Calculations with PBEsol in GPAW are used to find the pressure at which GeSnO4 (Cmmm) has a mean nearest-neighbour distance of 1.911 Å, within 0.001 Å. No settings other than 0, 2.5, 5 and 7.5 GPa can be used for runs.

The initial calculation is performed at 0 GPa and yields 1.932 Å. Because pressure usually brings the atoms closer together, and the value so far is too high, the search was moved to 2.5 GPa. A value of 1.924 Å was found. A linear estimate from the last two runs places the target at about 6.6 GPa. The run is made at 7.5 GPa, the nearest available setting, and gives 1.911 Å. This is within the tolerance, and the search ends after three runs.